Finding the biaxial strain in the (0001) plane that gives MnPbI4 (R-3m) a chosen volume per atom

The question is which biaxial strain in the (0001) plane gives MnPbI4 (R-3m) a volume per atom of 36.164 Å³, with a tolerance of 0.040 Å³. Runs with PET-OMat-S+D3(BJ) in UPET settle it. The setting must come from the list -0.5, 0, +0.5 and +1 %, as these are the only values at which a run is possible.

At 0 %, the starting point, the calculation yields 36.392 Å³.
So far the value is too high. Given that stretching a crystal usually gives it more volume, the search turns to -0.5 %, where the calculation yields 36.141 Å³.
Here the result reaches the target of 36.164 Å³ within the tolerance, and the search ends.